The strain along [001] under uniaxial stress is varied for ZrTiN2 (P2/m). The aim is a density of 6.381 g/cm³, with a tolerance of 0.005 g/cm³. The unnamed code computes each run with r2SCAN. The search is limited to the settings -1.2, 0, +1.2 and +2.4 %.

The search begins at 0 %. This gives 6.415 g/cm³.

The value so far is too high. We know that stretching a crystal usually lowers its density. The next setting is therefore +1.2 %. It gives 6.379 g/cm³.

This is close enough. The search is complete after two runs.